Among 8 crystals of space group P2/c that contain oxygen, one with a band gap of 4.326 eV, within 0.080 eV, is sought. The band gap is calculated for one candidate at a time at the r2SCAN+rVV10 level with the unnamed code.

Below, the candidates are given with the mean nearest-neighbour distance known from earlier calculations.

| candidate | mean nearest-neighbour distance (Å) |
|---|---|
| MnWO4 | 1.882 |
| YTaO4 | 1.972 |
| MgWO4 | 1.869 |
| ZnMoO4 | 1.849 |
| SnSiO3 | 1.729 |
| TaGaO4 | 1.921 |
| LaTaO4 | 2.000 |
| TaInO4 | 1.959 |

For crystals of space group P2/c that contain oxygen, it is known from earlier results that the band gap is mostly larger where the mean nearest-neighbour distance is larger. This relation is applied when candidates are chosen. MgWO4 is calculated first and gives 3.799 eV. As the result is too low, TaGaO4 is calculated next, its mean nearest-neighbour distance of 1.921 Å being larger. It yields 4.105 eV. A straight line through the last two results places the target at a mean nearest-neighbour distance of about 1.959 Å. Of the remaining candidates, TaInO4 (1.959 Å) lies closest and gives 4.289 eV. With this value, the target of 4.326 eV is reached, and this crystal was taken as the answer after three runs.